The question is which of 11 crystals of three elements has a minimum direct gap of 1.8 eV, within 0.1 eV. The minimum direct gap is calculated one candidate at a time with r2SCAN in VASP. The atomic positions and cell shapes were taken from a prior r2SCAN+D3(BJ) relaxation.

For every candidate, the mean atomic mass is known in advance. It is listed below.

```
candidate	structure	mean atomic mass (u)
AlPSe4	I222	62.3
WMoSe4	C2/m	99.3
Sn2Se3S	P3m1	84.4
Hg2SO4	P2/c	71.0
Sn2SeS3	P2_1/m	68.8
BiSb5Te9	Cm	131.1
HfSeS	R3m	96.5
Zn2SO4	P2/c	32.4
AgC2N3	Cmcm	29.0
W2Se3S	Cm	106.1
Bi2Te2S	R-3m	141.0
```

Earlier results indicate a rule for crystals of three elements. Those with a higher mean atomic mass mostly show a smaller minimum direct gap. The search relies on this rule.

The first candidate is WMoSe4. Its minimum direct gap comes out as 1.4 eV. The value is below the target. The next candidate needs a lower mean atomic mass. Sn2Se3S has 84.4 u and gives 1.3 eV. Against the trend, Sn2Se3S gives a result further from the target. The search goes on, with mean atomic mass as a guide but not a rule. With the value too low, Sn2SeS3 follows, with a lower mean atomic mass of 68.8 u. It yields 1.3 eV. This is too low. A crystal with a lower mean atomic mass is next: AlPSe4, with 62.3 u. It gives 1.8 eV. This crystal meets the requirement. The search ends after four runs.